Problem: find the thickness of a film with (100) faces for which the mean nearest-neighbour distance of TiCdCu2S4 (I-42m) is 2.2096 Å, within 0.0020 Å. Method: calculations with PBEsol, carried out in the unnamed plane-wave code. Keep in mind that the crystal can be computed at 5.4, 8.2, 10.9 and 13.6 Å only.

A first run is made at 10.9 Å, and it gives 2.2515 Å. The value is above the target. With only one run, the direction is not yet known, so we try 13.6 Å as well and obtain 2.2598 Å. The direction was wrong, so we go to the other side and run at 8.2 Å. The result is 2.2356 Å. We are moving the right way but have not arrived yet, so we continue to 5.4 Å. The result is 2.2098 Å. Since this value lies within the tolerance, no further run is needed.

Here are all the runs in the sequence in which they were done.

| thickness (Å) | mean nearest-neighbour distance (Å) |
|---|---|
| 10.9 | 2.2515 |
| 13.6 | 2.2598 |
| 8.2 | 2.2356 |
| 5.4 | 2.2098 |